# Share of As replaced by Sb as a means of setting the formation energy of Ta5As4 (I4/m)

At what share of As replaced by Sb does the formation energy of Ta5As4 (I4/m) reach -0.462 eV/atom, within 0.020 eV/atom? We answer this with PET-OMAD-S calculations in UPET. Runs are limited to 0, 25, 50, 75 and 100 %, and no intermediate settings are available.

Starting at 0 %, we obtain -0.556 eV/atom. At the extreme setting used first, the value was too low. Settings on one side are therefore the only ones left, and 50 % was tried next. It gave -0.398 eV/atom.

The last two results define a straight line that meets the target at about 30 %. At 25 %, the nearest setting available, the value is -0.470 eV/atom. This lies within the tolerance, and the search is complete after three runs in total.